Finding the pressure that gives MoSeS (R3m) its target mean nearest-neighbour distance

We want the pressure at which the mean nearest-neighbour distance of MoSeS (R3m) comes to 2.433 Å, give or take 0.001 Å, and we are finding it with PBE+D3(BJ) in GPAW. We can carry out the calculations at 0, 1, 2, 3 and 4 GPa, and at no other settings.

First up is the run at 0 GPa, which gives 2.443 Å.

Our current value is too high, and pressure usually brings the atoms closer together. That tells us which side to search, so the next setting was 1 GPa, giving 2.440 Å.

From the last two points, a straight line hits the target at roughly 3.3 GPa. The closest setting on offer is 3 GPa, with a result of 2.432 Å.

That is within the tolerance, so the search ends here after three runs.

All runs from this round are collected below, oldest first.

\begin{tabular}{lr}
\hline
pressure (GPa) & mean nearest-neighbour distance (Å) \\
\hline
0 & 2.443 \\
1 & 2.440 \\
3 & 2.432 \\
\hline
\end{tabular}